For Zn3CdS4 (P3m1), the strain along [0001] under uniaxial stress is varied until the calculated minimum direct gap equals 2.668 eV within 0.010 eV. All runs use GLLB-SC in GPAW. All crystal structures had been relaxed with PBE before the present calculations were made. Only the following settings can be evaluated: 0, +0.8, +1.6 and +2.4 %.

A first calculation at 0 % yields 2.831 eV. The opening run was placed at the end of the range and returned a value above the target. This leaves candidate settings on one side only. The run at +1.6 % follows and yields 2.697 eV. The direction was correct but the step too short. Continuing to +2.4 % gives 2.625 eV. The search ends without a setting that satisfies the tolerance. Between the adjacent settings +1.6 % and +2.4 % the result crosses 2.668 eV, but neither value is close enough. Of the two, +1.6 % comes closest with 2.697 eV. Interpolating linearly, the target would be reached at about +1.92 %.